### Finding the biaxial strain in the (100) plane at which CoNi3Si8 (C2/m) reaches a set strain normal to the plane

Search over biaxial strain in the (100) plane for CoNi3Si8 (C2/m). Target strain normal to the plane: -1.75 % within 0.30 %. Each run is a CHGNet 0.3.0 calculation in the chgnet package. The available settings are -2, -1, +1 and +2 %. No others can be run.

The search starts at -2 %, which gives 2.63 %.

The result is too high. From physics, a crystal that is stretched in a plane usually gets thinner across it. That points to +1 % as the next setting. +1 % gives -1.56 %. The value is within the tolerance. The target was -1.75 %. Runs made: two runs.